The question addressed here is what biaxial strain in the (0001) plane gives BaAlSiH (P3m1) a band gap of 0.965 eV, to within 0.004 eV. Each step is a calculation with rSCAN, carried out in Quantum ESPRESSO. Before these calculations, all geometries had been optimised using PBE. The available settings are limited to -1, -0.5, 0, +0.5 and +1 %.

The first run, at 0 %, gives 0.918 eV. Too low so far. To establish the direction, a second point is taken at -0.5 %, which yields 0.940 eV. The last two runs, joined by a straight line, point to about -1.07 %. Taking the nearest available setting, -1 %, gives 0.964 eV. The value is accepted, being within the tolerance, and the search ends.

All of the runs described above are given in the following table, in the order in which they were made.

```
strain (%)	band gap (eV)
0	0.918
-0.5	0.940
-1	0.964
```